### Selecting from crystals that contain tin by band gap

The task was to identify, among 10 crystals that contain tin, a crystal with a band gap of 1.2 eV ± 0.1 eV. I calculated candidates one by one using PBEsol in the unnamed plane-wave code. I list the candidates with their mean atomic mass, which was available before the search.

\begin{tabular}{lrr}
\hline
candidate & structure & mean atomic mass (u) \\
\hline
AgPdSnSb & P3m1 & 113.7 \\
Ni3Cu3Sn2 & R-3m & 75.5 \\
Ag5PdSn2 & Pm & 110.4 \\
Mg2SiSnN4 & Pm & 31.4 \\
Sn4P4IBr3 & P1 & 80.4 \\
Ni5Sn & R32 & 68.7 \\
MgSnO3 & Cmcm & 38.2 \\
Mg2TiSnO6 & R3 & 31.1 \\
SnPb4Se5 & R-3m & 134.2 \\
Ti2SnPbO6 & P4/mmm & 51.8 \\
\hline
\end{tabular}

I guide the choice by a trend seen in earlier results for crystals that contain tin: those with a higher mean atomic mass mostly have a smaller band gap.

1. I started with SnPb4Se5 and obtained 0.0 eV.
2. Since the value falls short of the target, I took Sn4P4IBr3, whose mean atomic mass is lower at 80.4 u. The result was 0.4 eV.
3. To bring the value up, I picked Ti2SnPbO6, with a lower mean atomic mass (51.8 u), and got 1.2 eV.

This is the crystal the search was meant to find, and no further candidates need checking.